Controlling the mean nearest-neighbour distance of PdPtAsI (single layer) through the biaxial strain in its plane

The aim was to find the biaxial strain in its plane at which the mean nearest-neighbour distance of PdPtAsI (single layer) reached 2.549 Å within 0.002 Å. This was determined from PBEsol calculations in VASP 6.6.1. The grid of settings comprised -1, 0, +1 and +2 % only.

Starting at 0 %, we obtained 2.537 Å. The value obtained so far was too low. Since stretching a crystal usually moves its atoms apart, the next run used +2 %, which gave 2.563 Å.

The straight line through the previous two runs crossed the target at about +0.9 %. At +1 %, the setting nearest to this, the value was 2.550 Å. The result met the target of 2.549 Å within the tolerance, so no further runs were made.